This section determines, by LAK calculations in VASP 6.6.1, the biaxial strain in the (001) plane that brings the band gap of Si5SnC6 (Cm) to 2.64 eV within 0.01 eV. All calculations use structures previously relaxed with r2SCAN. Only the settings -3.6, -2.4, -1.2 and 0 % can be computed.

A first calculation at 0 % returns 2.82 eV. An extreme setting was used first and gave a value above the target. The search is thus confined to the settings on the opposite side, of which -1.2 % is taken next. It yields 2.73 eV. A straight line through the two most recent runs puts the target at roughly -2.4 %. The next run uses -2.4 %, the closest possible setting, and yields 2.64 eV. The result lies within the tolerance, so the search ends here.